The aim is to find the biaxial strain in the (0001) plane at which the density of Al2GaInO6 (R3) reaches 5.54 g/cm³, within 0.01 g/cm³. This is determined by calculations with PBE in VASP. Calculations are available only at the following settings: -2, -1, 0, +1 and +2 %.

Run 1 is made at +1 % and gives 5.47 g/cm³.
It is known that stretching a crystal usually lowers its density. As the value was too low, the search moved to -1 %, and the result was 5.63 g/cm³.
Linear estimation from the last two runs places the target near +0.1 %. The closest available setting, 0 %, gives 5.55 g/cm³.
This is within the tolerance, and the search was stopped after three runs.